## Finding the pressure that gives SrTiO3 (cubic perovskite) the wanted volume per atom

Using Quantum ESPRESSO with LDA, I searched for the pressure at which the volume per atom of SrTiO3 (cubic perovskite) comes to 10.99 Å³, within 0.05 Å³. The settings we could run are 0, 5, 10 and 20 GPa. Nothing in between was computed.

The first calculation, at 0 GPa, gives 11.48 Å³. Pressure lowers the volume per atom. Given that the value is too high, 10 GPa is the sensible next setting, and it gives 10.98 Å³. Close enough to the target of 10.99 Å³. Done after two runs. Interpolated, the setting for exactly 10.99 Å³ is about 9.80 GPa.